Sought is the crystal among 13 crystals with the rock-salt structure with a Debye temperature of 169 K, within 20 K. The Debye temperature is calculated one candidate at a time with PBEsol in Quantum ESPRESSO. The mean nearest-neighbour distance of each candidate is known from earlier calculations and is listed below.

| candidate | mean nearest-neighbour distance (Å) |
|---|---|
| CsCl | 3.445 |
| NaBr | 2.965 |
| RbCl | 3.267 |
| YSb | 3.057 |
| ScN | 2.233 |
| InN | 2.320 |
| ScAs | 2.706 |
| TaN | 2.187 |
| LaSb | 3.225 |
| SnSb | 3.042 |
| BaS | 3.171 |
| ScP | 2.623 |
| HfAs | 2.680 |

Earlier results for crystals with the rock-salt structure show that those with a larger mean nearest-neighbour distance mostly have a lower Debye temperature. This is used to guide the choice of candidates.

1. The first candidate is NaBr, with a Debye temperature of 217 K.
2. This is too high, so a crystal with a larger mean nearest-neighbour distance is taken next: SnSb, with 3.042 Å. It gives 220 K.
3. Contrary to the rule of thumb, SnSb lies further from the target, which shows that the mean nearest-neighbour distance alone does not decide. The search goes on. Since the value is too high, BaS is calculated next for its larger mean nearest-neighbour distance of 3.171 Å. The result is 254 K.
4. BaS does not follow the rule of thumb, as its result moved away from the target. The mean nearest-neighbour distance thus does not account for everything, and the search is continued. Since the value is too high, CsCl is calculated next for its larger mean nearest-neighbour distance of 3.445 Å. The result is 135 K.
5. From a straight line through the two latest results, a mean nearest-neighbour distance of about 3.367 Å is expected. Of the remaining crystals, RbCl (3.267 Å) is nearest, giving 173 K.

The search among the crystals ends here, since this one fulfils the condition.